# Searching among crystals that contain hafnium for a chosen band gap

Which of 11 crystals that contain hafnium has a band gap of 1.0 eV, within 0.1 eV? We answer this by calculating candidates one by one with PBEsol in GPAW with local orbitals. These calculations start from structures previously relaxed with PBE. The mean atomic mass of each candidate is already known and is listed below.

| candidate | structure | mean atomic mass (u) |
|---|---|---|
| HfAg4S4 | I-42m | 82.0 |
| HfAu4S4 | I-42m | 121.6 |
| HfCu4S4 | I-42m | 62.3 |
| HfTiO4 | I-4m2 | 48.4 |
| HfIrSi2 | Pmn2_1 | 106.7 |
| HfTiO4 | P2_1/m | 48.4 |
| Hf2SnO6 | Immm | 63.5 |
| Hf2Te2SeS | C2/m | 120.5 |
| HfSiGe2O8 | P-1 | 40.0 |
| Hf2Ta3WC6 | Cm | 96.3 |
| HfSnPbC | P3m1 | 129.1 |

The choice is guided by a trend seen in earlier results for crystals that contain hafnium: a higher mean atomic mass mostly comes with a smaller band gap. We begin with Hf2SnO6, which gives 1.7 eV. The result is too high. Following the rule of thumb, we pick HfAg4S4, which has a higher mean atomic mass of 82.0 u, and obtain 1.0 eV. The result agrees with 1.0 eV within the tolerance, so this is the crystal that was sought.